The aim is to find, among 13 crystals that contain sulfur, a crystal whose density is 4.8 g/cm³ within 0.1 g/cm³. Each candidate is calculated in turn with r2SCAN in the unnamed plane-wave code.

The mean atomic mass of each candidate is already known:

```
candidate         mean atomic mass (u)
BaTiS2O (P4/mmm)                 53.06
YAuS2 (R-3m)                     87.50
Cu3AsSeS3 (R3m)                  55.09
Zn3TeSeS (Imm2)                  72.46
HfS2 (Fd-3m)                     80.87
K2TlBi3S6 (C2/m)                 91.82
BaS (P6_3/mmc)                   84.70
Zn5Te3S2 (R3m)                   77.38
Ga2Cu2Se3S (C2)                  66.94
CuInS2 (R3m)                     60.62
ZnS (P3m1)                       48.72
NaLi2TaSe3S (Cm)                 60.85
AlWSe2S2 (Cmmm)                  72.15
```

Among crystals that contain sulfur, a higher mean atomic mass mostly goes with a higher density, according to earlier results. The choice of candidate follows this.

The first candidate is AlWSe2S2, and its density comes out as 5.8 g/cm³. That is too high, so a crystal with a lower mean atomic mass comes next: Cu3AsSeS3, with 55.09 u. It gives 4.8 g/cm³. This crystal is the one that was looked for, so the search ends here.